Finding the biaxial strain in the (11-20) plane that gives AlGa2As2P (P3m1) the wanted in-plane stress

We look for the biaxial strain in the (11-20) plane that gives AlGa2As2P (P3m1) an in-plane stress of −1.37 GPa, within 0.30 GPa, using r2SCAN calculations in the unnamed code. For this exercise, the available settings are limited to -1.5, -0.75, +0.75 and +1.5 %.

We start at −1.5 % and obtain −2.66 GPa. So far the result is too low, and it is known that more stretching needs more tensile stress. The search therefore continues with −0.75 % and obtains −1.31 GPa. That is close enough to −1.37 GPa to lie within the tolerance, so the search stops after two runs.